The task is to find, among 15 crystals of space group P2/c that contain oxygen, one whose band gap is 0.4 eV to within 0.1 eV. Each candidate is calculated in turn with PBE in Quantum ESPRESSO.

The following table gives the mean nearest-neighbour distance for each candidate, as obtained in earlier calculations.

```
candidate  mean nearest-neighbour distance (Å)
ZrTiO4                                  1.9630
Mn2SO4                                  1.6861
YNbO4                                   1.9784
LuNbO4                                  1.9628
LuTaO4                                  1.9727
LaTaO4                                  2.0104
VInO4                                   1.8471
HfTiO4                                  1.9619
Zn2SO4                                  1.6730
TaAlO4                                  1.9187
YTaO4                                   1.9904
ScTaO4                                  1.9687
HfSnO4                                  2.0704
ZnWO4                                   1.8906
Mg2SO4                                  1.6666
```

For crystals of space group P2/c that contain oxygen, earlier results give a useful rule: the mean nearest-neighbour distance and the band gap mostly rise together, so a larger mean nearest-neighbour distance points to a larger band gap. We let this guide the search.

Our first calculation is for HfTiO4, with a result of 2.9 eV.

Too high. We therefore choose Mn2SO4, with a smaller mean nearest-neighbour distance of 1.6861 Å, and obtain 0.4 eV.

This crystal meets the target of 0.4 eV within the tolerance, so it is the one we were looking for. The search took two runs.